# On the pressure required for a given band gap of TiSi2O6 (C222)

For TiSi2O6 (C222), the pressure is sought at which the band gap equals 4.309 eV within a tolerance of 0.010 eV. The calculations are done with PBEsol in VASP. Runs are possible at 0, 2, 4 and 6 GPa, and at no intermediate or other setting.

The search begins at 6 GPa, where the result is 4.434 eV. The first run, at the extreme setting, gave a value that was too high, which leaves only one direction open. The run at 2 GPa comes next and yields 4.305 eV. This is within the tolerance, and the search ends here.